Search over biaxial strain in the (11-20) plane for a target volume per atom in ZrRuSi (P-62m)

At which biaxial strain in the (11-20) plane does the volume per atom of ZrRuSi (P-62m) come to 16.199 Å³, to within 0.040 Å³? Calculations with r2SCAN in VASP are used to answer this. Calculations are available only at the following settings: 0, +1, +2 and +3 %.

A first calculation at 0 % returns 15.876 Å³. So far the result is too low. It is known that stretching a crystal usually gives it more volume. The search therefore moves to +1 %, which yields 16.073 Å³. From the last two runs, a linear estimate puts the target at about +1.6 %. Of the settings available, +2 % lies closest, and there the result is 16.271 Å³. The target of 16.199 Å³ is not reached within the tolerance at any available setting. It falls between the values obtained at +1 % and +2 %, which are neighbours in the list of settings. The setting +2 % gives the nearest value, 16.271 Å³, and linear interpolation suggests about +1.6 % for the target.